Which pressure gives W3MoS8 (P-6m2) the effective hole mass we want

Here's the question. At what pressure does the effective hole mass of W3MoS8 (P-6m2) reach 0.499 mₑ, within 0.007 mₑ? We answer it with r2SCAN calculations in Quantum ESPRESSO. The structures weren't relaxed with the same method. That was done beforehand with PBE+D3(BJ). We can't pick any setting we like. We can run at 0, 1.5, 3 and 6 GPa, and only there.

We start at 0 GPa. That gives 0.645 mₑ. Too high at the extreme setting. So we can drop that end and look only the other way. 3 GPa is next. The result is 0.559 mₑ.

The straight line through the last two results reaches the target near 5.1 GPa. So next is 6 GPa, the closest we have. That gives 0.503 mₑ. This one is within the tolerance. So we are finished. It took three runs.

The table below lists every run so far, in order.

| pressure (GPa) | hole mass (mₑ) |
|---|---|
| 0 | 0.645 |
| 3 | 0.559 |
| 6 | 0.503 |